For MgAl2O4 (spinel), we look for the share of Al replaced by Ga at which the volume per atom equals 10.16 Å³ within a tolerance of 0.05 Å³. The answer is found by running r2SCAN calculations in VASP 6.6.1 at several settings. Runs can be carried out at 0, 25, 50, 75 and 100 % and at no other settings.

At 100 %, the starting point, the calculation yields 10.40 Å³.

The search began at one end of the settings, where the result turned out too high. Only one direction was left open after that, and the following run, at 75 %, gave 10.16 Å³. This meets the target of 10.16 Å³ within the tolerance, and the search stopped after two runs in total.